Out of 11 crystals that contain iron, I looked for one with a density of 6.508 g/cm³, within 0.300 g/cm³. Each candidate was calculated in turn using SevenNet-l3i5 in SevenNet. For each candidate, the known mean atomic mass is shown in the table below.

| candidate | structure | mean atomic mass (u) |
|---|---|---|
| La2CrFeO6 | P4/mmm | 48 |
| FePt3Si4 | R3 | 94 |
| ScTaFeCo | P4mm | 85 |
| FePb | P2_13 | 132 |
| FeCu2GeS4 | I-42m | 48 |
| FeWMoB2 | Cmmm | 71 |
| Fe2PdPt5 | Fmmm | 149 |
| TiFeO3 | Pnma | 30 |
| Ti3Fe5 | Im-3m | 53 |
| InFe6Si | R-3m | 60 |
| MgFeO2 | P4/mmm | 28 |

For crystals that contain iron, earlier results suggest that a higher mean atomic mass usually goes with a higher density. This trend helped to decide which candidate to try next. I began with ScTaFeCo, which gives 9.537 g/cm³. Since the result is too high, I moved to Ti3Fe5, whose mean atomic mass is lower at 53 u, and this gives 6.971 g/cm³. The value is above the target, so the next candidate has a lower mean atomic mass. This is La2CrFeO6 (48 u), which gives 6.544 g/cm³. The result is within the tolerance of the target, which means this is the crystal being looked for. The search took three runs.